## Matching a required band gap on the k-point mesh within crystals that contain fluorine

Among 12 crystals that contain fluorine, the aim is to find one whose band gap on the k-point mesh equals 1.44 eV to within 0.10 eV. Candidates are calculated one after another with PBE+U in VASP. Zero stands for any gap under 0.1 eV. The table below lists the formation energy of every candidate, taken from earlier calculations.

| candidate | structure | formation energy (eV/atom) |
|---|---|---|
| MnHg2F6 | P4_2/mnm | -2.12 |
| Na2MnCuF6 | P4mm | -2.59 |
| CsCrBeF6 | P2_1/m | -3.18 |
| ZnCoAgF6 | P-31c | -2.06 |
| Rb3ZnFe2F9 | P6_3/mmc | -2.79 |
| Rb2KNiF6 | P-1 | -2.66 |
| LiNi3F7 | C2/c | -2.38 |
| Rb3MnFe2F9 | P4/mmm | -2.87 |
| Cs2HfMn3F12 | R-3m | -3.35 |
| CrIn2F5 | Cmcm | -2.48 |
| K2VNiF8 | P2/c | -2.90 |
| Co6OF11 | Amm2 | -2.25 |

Within crystals that contain fluorine, earlier results link a higher formation energy to a smaller value of band gap on the k-point mesh in most cases. The candidates are chosen accordingly.

The search starts with Rb3MnFe2F9, whose band gap on the k-point mesh comes out as 3.25 eV. The result lies above the target. The search therefore moves to Co6OF11, whose formation energy is higher at -2.25 eV/atom, and obtains 1.45 eV. With this result the search for a crystal matching 1.44 eV is complete.